We search 8 crystals that contain sulfur for a minimum direct gap of 1.8 eV, within 0.1 eV, calculating one candidate at a time with revPBE+D3 in GPAW 26.7.0.

Earlier calculations give the volume per atom of each candidate:

| candidate | structure | volume per atom (Å³) |
|---|---|---|
| Cd4SeS3 | P3m1 | 25.52 |
| Cd2TeS | P3m1 | 29.21 |
| AgAsS2 | R-3m | 18.90 |
| In2S3 | R-3c | 22.39 |
| ZnS | wurtzite | 19.25 |
| AgBiS2 | R-3m | 22.27 |
| Ga2SeS | P6_3mc | 23.58 |
| GaSBr | Pmmn | 23.19 |

Earlier results for crystals that contain sulfur show that those with a larger volume per atom mostly have a smaller minimum direct gap. We use this to guide the choice. Our first choice, Ga2SeS, yields 1.0 eV. We need a higher value, so we choose ZnS, with a smaller volume per atom of 19.25 Å³. Its result is 2.4 eV. A linear estimate from the last two results points to a volume per atom of about 21.11 Å³. We take AgBiS2, at 22.27 Å³ the closest remaining candidate, and obtain 1.3 eV. After three runs, we stop the search. The rule and the results point to a volume per atom between 19.25 Å³ and 22.27 Å³, and no candidate we have not yet tried lies in that window. AgBiS2 comes closest, with 1.3 eV.